This search looks for the biaxial strain in the (100) plane at which LaScO3 (C2/m) reaches a mean nearest-neighbour distance of 2.100 Å, within 0.001 Å. I ran the calculations with r2SCAN in VASP. I can only run calculations at the following settings: -1.5, -1, -0.5 and 0 %.

The first run, at 0 %, gave 2.111 Å. The last value was too high. Because stretching a crystal usually moves its atoms apart, I chose −1 % for the next run, and it gave 2.104 Å. A straight line through the last two runs reaches the target at about −1.57 %. The nearest available setting is −1.5 %, which gave 2.100 Å. The result lies within the tolerance of the target, so no further runs are needed.

I summarize the runs in the table that follows, keeping the order in which they were run.

```
strain (%)  mean nearest-neighbour distance (Å)
0                                         2.111
−1                                        2.104
−1.5                                      2.100
```